This report covers a search among 12 crystals that contain aluminium for an effective hole mass of 0.923 mₑ within 0.030 mₑ. Each candidate is calculated separately with r2SCAN in the unnamed plane-wave code.

For each candidate, the minimum direct gap from earlier calculations is as follows.

| candidate | structure | minimum direct gap (eV) |
|---|---|---|
| AlGa5N6 | P3m1 | 2.615 |
| Ga3AlN4 | Cm | 2.898 |
| Al2AsP | Pmn2_1 | 1.745 |
| Al4SbAs3 | Cm | 1.540 |
| Al2Ga4AsP5 | Pmm2 | 1.884 |
| Sc2AlInN4 | R-3m | 2.522 |
| AlGa2In2P5 | Cm | 1.837 |
| AlGa2N3 | C2/m | 1.505 |
| AlGaIn2O6 | P-6m2 | 2.825 |
| SrAlGaS4 | P4/nbm | 3.427 |
| Al3In3Sb5As | Pmm2 | 0.784 |
| Y4AlGaAs6 | P3m1 | 0.787 |

The choice of candidates follows a trend seen earlier for crystals that contain aluminium. Where the minimum direct gap is larger, the effective hole mass is mostly larger as well.

1. The search begins with AlGa2N3, for which the result is 0.661 mₑ.
2. Below target. The next candidate, Al2Ga4AsP5, has a larger minimum direct gap of 1.884 eV and returns 0.259 mₑ.
3. The value for Al2Ga4AsP5 went the wrong way, which shows that minimum direct gap is not all that counts. The search proceeds. Since the result is below target, Ga3AlN4 is chosen for its larger minimum direct gap of 2.898 eV. It gives 0.519 mₑ.
4. Too low. Moving to a larger minimum direct gap, SrAlGaS4 (3.427 eV) is calculated and yields 0.905 mₑ.

That matches the target of 0.923 mₑ, so this crystal is the one sought. The search is complete after four runs.